The task is to find, among 8 crystals of two elements, a crystal whose minimum direct gap is 3.625 eV to within 0.060 eV. Candidates are computed one by one with PBE+D3(BJ) in SIESTA. We take the structures as relaxed with LDA, a separate method from the one behind the tabulated values.

For each candidate the mean atomic mass is known in advance, as shown in the following table.

```
candidate,structure,mean atomic mass (u)
Ga2O3,C2/m,37.5
AlAs,wurtzite,51.0
SiO2,C222_1,20.0
CdSb,Pbca,117.1
SiC,R3m,20.0
P3N5,Imm2,20.4
AlP,wurtzite,29.0
GeO2,P3_221,34.9
```

We choose with a rule drawn from earlier results for crystals of two elements: a higher mean atomic mass mostly means a smaller minimum direct gap. Our first choice is AlAs. Its minimum direct gap is 1.992 eV. The result lies below the target. We therefore move to SiO2, with a lower mean atomic mass of 20.0 u, and obtain 6.110 eV. A linear estimate based on the last two results suggests a mean atomic mass of about 38.7 u. We therefore calculate Ga2O3, whose mean atomic mass of 37.5 u is the nearest remaining, and find 2.484 eV. From a straight line through the last two results, the target should lie at a mean atomic mass of about 32.0 u. Among the remaining crystals, GeO2 is closest with 34.9 u. Its result is 3.586 eV. This result is within the tolerance of the target value, so the search stops, having needed four runs.